Here the search runs over 16 crystals that contain aluminium. The aim is an elastic constant C11 of 53.03 GPa, within 10.00 GPa, and each candidate is calculated separately with optB86b-vdW in VASP.

The following table gives, for each candidate, the volume per atom obtained in earlier calculations.

| candidate | structure | volume per atom (Å³) |
|---|---|---|
| KNaAl2Ge2 | P4mm | 23.8 |
| AlIr7 | Fm-3m | 14.3 |
| Al4PN3 | P-43m | 12.7 |
| Al2Ni | antifluorite | 15.1 |
| AlP | zinc blende | 20.7 |
| AlSb | zinc blende | 29.8 |
| AlPt7 | Fm-3m | 15.2 |
| AlCo | CsCl type | 11.4 |
| LiAl2Rh | Heusler | 13.6 |
| ScAl3 | Cu3Au type | 17.1 |
| Al2Cu | antifluorite | 15.9 |
| AlRh7 | Fm-3m | 13.7 |
| Al2RhOs | Heusler | 13.5 |
| LiAl | Fd-3m | 16.1 |
| AlAs | zinc blende | 23.3 |
| Sc4Al3Ru | Im-3m | 18.2 |

Among crystals that contain aluminium, a larger volume per atom has mostly gone together with a lower elastic constant C11 in earlier results, and the search makes use of this.

For AlAs, the first candidate, the calculation gives an elastic constant C11 of 105.08 GPa. This is too high, so the next candidate should have a larger volume per atom: KNaAl2Ge2, with a volume per atom of 23.8 Å³. It gives 50.94 GPa. This crystal satisfies the search, which ends here after two runs.